# A worked search: density across crystals of space group P6/mmm

Our question: which of 14 crystals of space group P6/mmm has a density of 12.28 g/cm³, within 0.30 g/cm³? We calculate the density for one candidate at a time, with HSE06 in the unnamed code.

Below is the known mean atomic mass of each candidate.

```
candidate  mean atomic mass (u)
WO3                        58.0
WB2                        68.5
FeSn                       87.3
CdRe3Ge2                  136.0
NiGe                       65.7
CoSn                       88.8
IrSn                      155.5
InFe                       85.3
Ti                         47.9
TiCu2                      58.3
FePb                      131.5
Ta4Al3                    115.0
NbAu2                     162.3
SrGa2Pt3                  135.4
```

We can use a trend seen in crystals of space group P6/mmm. Those with a higher mean atomic mass mostly have a higher density. The first candidate is CdRe3Ge2. Its density comes out at 12.72 g/cm³. Too high, so the next pick has a lower mean atomic mass. That is SrGa2Pt3, at 135.4 u, and it comes out at 12.21 g/cm³. This crystal meets the target, 12.28 g/cm³, and we stop after two runs.